## Finding the biaxial strain in the (001) plane that gives Ga3In3Se4S2 (Cm) a chosen volume per atom

For Ga3In3Se4S2 (Cm) I look for the biaxial strain in the (001) plane at which the volume per atom comes to 25.6 Å³, within 0.1 Å³, using SevenNet-0+D3(BJ) calculations in SevenNet. For this question I work with the settings -2.25, -1.5, -0.75 and 0 % only, because those are the ones at which a run can be done.

I begin at -2.25 %, which gives 25.2 Å³.

So far the result is too low, and I know that stretching a crystal usually gives it more volume. That points me to -1.5 %. It gives 25.5 Å³. This is near enough to 25.6 Å³, and the search is finished.